The task: find, among 11 crystals that contain cobalt, a crystal whose formation energy is −0.5609 eV/atom within 0.0300 eV/atom. We run PBE in GPAW 26.7.0, one candidate at a time. We already have the mean nearest-neighbour distance for all candidates from earlier calculations. Here they are.

```
candidate       structure  mean nearest-neighbour distance (Å)
Sr2MnCoO6           Fm-3m                                2.084
Mn2CoCuSb2            R3m                                2.525
YVCoAg               Amm2                                2.485
Co2P         antifluorite                                2.239
CoGe                P2_13                                2.382
ScCo3B2            P6/mmm                                2.179
Ti2Co3Si3Ge          Amm2                                2.392
CoAuAs2S2            P2_1                                2.369
CoRu               P4/mmm                                2.579
CoWGe               P-62m                                2.429
YGa5Co             P4/mmm                                2.626
```

The choice follows a trend seen for crystals that contain cobalt. Earlier results show that a larger mean nearest-neighbour distance mostly comes with a higher formation energy.

For CoAuAs2S2, the first candidate, the formation energy is −0.1740 eV/atom.

Above the target, so a smaller mean nearest-neighbour distance is next: Co2P with 2.239 Å. Result: −0.5560 eV/atom.

Co2P meets the target with −0.5560 eV/atom, after two runs.